The study seeks the biaxial strain in the (0001) plane at which Hf2NbMoN4 (P-6m2) has a volume per atom of 10.766 Å³, within 0.009 Å³. We run PET-OMAD-S in UPET 0.3.1 to find it. Runs are available at -0.5, 0, +0.5 and +1 % and at no other setting.

A first calculation at 0 % gives 10.702 Å³.

With the value too low, the study turns to the side that the physics favours, because stretching a crystal usually gives it more volume. It runs +0.5 % and obtains 10.764 Å³.

That meets the target of 10.766 Å³ within the tolerance, and the search stops after two runs.